**Finding a crystal with the right minimum direct gap among crystals that contain indium**

Our goal is to find, among 12 crystals that contain indium, a crystal with a minimum direct gap of 2.0 eV, to within 0.1 eV. The minimum direct gap is calculated with LDA in CP2K 2026.2, one candidate at a time.

The table below lists the volume per atom for each candidate, taken from earlier calculations.

```
candidate         volume per atom (Å³)
In4AsP3 (I-42m)                 25.548
Ga3InP4 (R3m)                   20.971
AlIn3P4 (P-4m2)                 23.556
Ga5InN6 (Cm)                    11.846
YSc2In2N5 (R3m)                 12.068
In2S3 (R-3m)                    21.238
Ga4InP5 (Imm2)                  20.666
AlInB2N4 (P3m1)                  9.043
Sc2GaInO6 (R3)                  11.146
AlInB2N4 (P-4m2)                 8.787
Al2InF9 (P4/mmm)                13.677
ScIn3N4 (P-43m)                 14.898
```

We can use a trend from earlier results: among crystals that contain indium, when the volume per atom goes up, the minimum direct gap mostly goes down. So when the minimum direct gap should be smaller, we pick a candidate whose volume per atom is larger.

We start with YSc2In2N5, and its minimum direct gap comes out as 1.6 eV. With the value below the target, AlInB2N4 (P3m1) is tried next for its smaller volume per atom of 9.043 Å³. The result is 0.9 eV. That went the wrong way: AlInB2N4 (P3m1) took us away from the target. The volume per atom is only a rough guide. As the result falls short of the target, AlInB2N4 (P-4m2), with a smaller volume per atom of 8.787 Å³, is calculated next and gives 2.0 eV. That settles it: this is the crystal we were looking for, found after three runs.